Of 10 crystals of space group R3, which reaches a band gap of 2.524 eV, within 0.100 eV? Calculations with revPBE in SIESTA answer this, one candidate at a time.

Earlier calculations provide the formation energy listed below for each candidate.

| candidate | formation energy (eV/atom) |
|---|---|
| Na2TaNbO6 | -2.5286 |
| LuGa3O6 | -2.0429 |
| Li2NbSbO6 | -1.9195 |
| Li2NbBiO6 | -1.7253 |
| BaCo2AsPO8 | -1.6341 |
| Ru4Si3Ge | -0.5034 |
| ScGa3O6 | -2.0737 |
| Co3IrSi4 | -0.5461 |
| Li2NbVO6 | -2.3694 |
| NaLiTaNbO6 | -2.5410 |

Earlier results for crystals of space group R3 show that a higher formation energy mostly goes with a smaller band gap. This guides the choice of candidates. Starting with Li2NbBiO6 gives a band gap of 0.903 eV. The value falls short of the target, so the next candidate has a lower formation energy. NaLiTaNbO6, at -2.5410 eV/atom, gives 3.126 eV. The last two results, joined by a straight line, suggest a formation energy of about -2.3201 eV/atom. The nearest candidate still available is Li2NbVO6 at -2.3694 eV/atom. It gives 2.578 eV. This is within the tolerance, and the search stops at this crystal after three runs.